Which of 11 crystals that contain titanium has a Debye temperature of 509.76 K, within 10.00 K? Candidates are calculated one at a time with SevenNet-l3i5 using SevenNet.

For reference, the table gives the volume per atom of all candidates. The numbers are from earlier calculations.

| candidate | structure | volume per atom (Å³) |
|---|---|---|
| Ba2TiSnO6 | Fm-3m | 13.89 |
| Ti3NbCN3 | P4mm | 10.14 |
| Zr4Ti4CdAg3 | I4mm | 19.66 |
| TiAl2Mo3C2 | P3m1 | 13.62 |
| TiNiGe | half-Heusler | 14.84 |
| TiNbN2 | P-6m2 | 10.41 |
| HfTiMo2Si8 | Pm | 14.59 |
| TiCoIrSi2 | Cmme | 14.01 |
| TiRuCN | P4/mmm | 10.11 |
| TiSiC2 | P6_3mc | 11.89 |
| Sr2Ti2O5 | P4/mmm | 13.43 |

For crystals that contain titanium, earlier data link volume per atom and Debye temperature in opposite directions. A larger volume per atom mostly comes with a lower Debye temperature. The search follows this link.

Candidate one is TiAl2Mo3C2. Its calculated Debye temperature is 445.40 K.

The result is below the target. The next candidate should have a smaller volume per atom. That is TiSiC2, at 11.89 Å³, which gives 588.11 K.

By a straight line through the last two results, the target lies near a volume per atom of 12.84 Å³. The next candidate is Sr2Ti2O5, with 13.43 Å³. It gives 509.26 K.

The search is complete after three runs. This crystal meets the target.